Using SevenNet-l3i5 in SevenNet, we look for the biaxial strain in the (0001) plane at which Mg7Ti (P-6m2) reaches a volume per atom of 21.980 Å³, allowing 0.030 Å³ either way. The available settings are -0.75, 0, +0.75 and +1.5 %, and no others can be run.

The first result, at -0.75 %, is 21.803 Å³.

Given that stretching a crystal usually gives it more volume, and with the last value too low, the search moves on to 0 %. That run gives 21.999 Å³. This is close enough to the target of 21.980 Å³, which ends the search after two runs.